### Searching crystals that contain aluminium for a wanted minimum direct gap

Question: which of the 13 crystals that contain aluminium reaches a minimum direct gap of 1.71 eV, within 0.10 eV? It is answered by calculating one candidate at a time with LDA in Quantum ESPRESSO. All structures come from an earlier relaxation with rev-vdW-DF2, a different method. The table gives the known mean atomic mass of the candidates:

| candidate | structure | mean atomic mass (u) |
|---|---|---|
| AlB3P2N2 | P3m1 | 18.67 |
| AlB2N3 | R-3c | 15.10 |
| LiAlO2 | P4mm | 16.48 |
| AlBCO | P3m1 | 16.45 |
| AlB5P6 | Pm | 22.24 |
| AlBN2 | P-62m | 16.45 |
| AlBN2 | P-6m2 | 16.45 |
| AlB2N3 | Cmcm | 15.10 |
| AlB5P2N4 | Cm | 16.58 |
| AlB5As6 | Pm | 44.21 |
| AlBN2 | C2/m | 16.45 |
| AlB3N4 | Pmm2 | 14.43 |
| AlIn2B3N6 | P-6 | 31.09 |

Guide for the choice: in earlier results for crystals that contain aluminium, the minimum direct gap is mostly smaller where the mean atomic mass is higher. Candidate one, AlB2N3 (Cmcm), has a minimum direct gap of 2.63 eV. That is too high, so a crystal with a higher mean atomic mass comes next: AlB5P6, with a mean atomic mass of 22.24 u. It gives 0.46 eV. Drawing a straight line through the last two results gives a mean atomic mass of about 18.13 u for the target. Next, then, is AlB3P2N2 (18.67 u), with 0.62 eV. That is too low, so a crystal with a lower mean atomic mass comes next: AlBN2 (P-62m), with a mean atomic mass of 16.45 u. It gives 2.55 eV. By a linear estimate from the last two results, the target lies at a mean atomic mass near 17.42 u. Closest among the rest is AlB5P2N4, at 16.58 u, which gives 1.18 eV. Since the value is too low, the search moves to a lower mean atomic mass. The choice is LiAlO2 (16.48 u), which gives 1.74 eV. The search therefore ends here, after six runs, with the crystal that reaches 1.71 eV.